Goal: the pressure where Sr2ZrHfO6 (Fm-3m)'s minimum direct gap comes to 3.63 eV, within 0.01 eV. Calculations are done with PBEsol in FLEUR. Runs are possible only at 0, 5, 10 and 15 GPa.

Start at 0 GPa. The result is 3.49 eV. The first run sat at an end of the range. Its value was too low. So only the settings on one side are left. We try 5 GPa next and get 3.55 eV. Draw a straight line through the last two results. It meets the target near 11.7 GPa. So the next run is at 10 GPa, which gives 3.59 eV. A linear estimate from the last two runs gives about 15.0 GPa. The closest setting we can use is 15 GPa. The result is 3.63 eV. The result is close enough to 3.63 eV. The search ends after four runs.

Here are all the runs, in the order in which they were made.

```
pressure (GPa)	minimum direct gap (eV)
0	3.49
5	3.55
10	3.59
15	3.63
```